**Screening films with (100) faces by ionisation energy**

Among 10 films with (100) faces, we look for an ionisation energy of 5.56 eV, with a tolerance of 0.09 eV. The ionisation energy is calculated with PBEsol in VASP, one crystal after another.

The band gap of each candidate is known from previous calculations and is given in the table.

```
candidate       crystal structure             film  band gap (eV)
MgZn5O6(100)                   C2            9.7 Å          1.460
MgTe3(100)                P-42_1m            3.9 Å          0.913
Si2Sn(100)               I4_1/amd  6.1 Å, H-capped          0.812
GaIn2P3(100)                 Imm2            4.0 Å          1.733
Cs5Sr2Sb3(100)             I4/mmm           11.7 Å          0.192
TiO2(100)                P4_2/mnm            9.2 Å          2.423
ZrGeO4(100)                 I-4m2            7.6 Å          2.790
GaAlN2(100)                 P-4m2            4.7 Å          1.352
Cu2AgCl3(100)               I-4m2            7.5 Å          0.883
GePbSeS(100)               Pmn2_1            6.1 Å          0.427
```

Among films with (100) faces, a larger band gap has in earlier results mostly gone with a higher ionisation energy, and we use this to pick the next candidate.

Our first choice is Cs5Sr2Sb3(100), with a result of 2.12 eV.

Too low, so we pick a larger band gap. For TiO2(100), with 2.423 eV, we get 7.69 eV.

A straight line through the last two points reaches the target at a band gap near 1.570 eV. The best match left is MgZn5O6(100), with a band gap of 1.460 eV, which gives 6.15 eV.

From the last two results, a linear estimate suggests a band gap of about 1.091 eV. We take MgTe3(100), the nearest remaining crystal at 0.913 eV, and get 4.88 eV.

A linear estimate from the last two results places the target near a band gap of 1.206 eV. The closest remaining candidate is GaAlN2(100), with 1.352 eV. It gives 5.39 eV.

To sum up the search: to reach 5.56 eV, the wanted crystal would need a band gap somewhere between 1.352 eV and 1.460 eV. This follows from the rule we used and from the results we already have. Among the candidates not yet tried, none has a band gap in that range, so we end the search here. The best we reached was 5.39 eV, for GaAlN2(100).